## A search of crystals that contain caesium for a specified longitudinal speed of sound

From 9 crystals that contain caesium, a crystal is to be identified whose longitudinal speed of sound is 1.876 km/s, within 0.070 km/s. The longitudinal speed of sound is obtained one candidate at a time from PBEsol calculations in ABINIT 10.8.3.

Earlier calculations give the following values of mean nearest-neighbour distance for the candidates.

| candidate | mean nearest-neighbour distance (Å) |
|---|---|
| CsCdF3 (cubic perovskite) | 2.42 |
| CsHgF3 (cubic perovskite) | 2.48 |
| CsPbF3 (cubic perovskite) | 2.61 |
| CsH (rock salt) | 3.13 |
| CsSrF3 (cubic perovskite) | 2.57 |
| Cs2YAgCl6 (Fm-3m) | 2.84 |
| CsSnF3 (cubic perovskite) | 2.55 |
| Cs2BrCl (R-3m) | 3.49 |
| CsAu (CsCl type) | 3.61 |

The choice is guided by earlier results for crystals that contain caesium: where the mean nearest-neighbour distance is larger, the longitudinal speed of sound mostly takes a smaller value.

The first candidate is Cs2YAgCl6, whose longitudinal speed of sound comes out as 3.167 km/s. As the value exceeds the target, the next candidate should have a larger mean nearest-neighbour distance. This is CsAu, at 3.61 Å, which gives 1.848 km/s. The result matches the target of 1.876 km/s within the tolerance, so this crystal is the one looked for, found after two runs.